# Locating the pressure at which MgGeO3 (I4/mcm) reaches a target mean nearest-neighbour distance

Using LAMMPS with rigid-ion Morse, we locate the pressure at which MgGeO3 (I4/mcm) reaches a mean nearest-neighbour distance of 1.908 Å to within 0.001 Å. The available settings are limited to 0, 2.5, 5, 7.5 and 10 GPa.

At 5 GPa, the first calculation yields 1.920 Å.
So far the result is too high. From physics, pressure usually brings the atoms closer together. This points to 10 GPa, and the run gives 1.908 Å.
The result meets the target of 1.908 Å within the tolerance, so the search stops after two runs.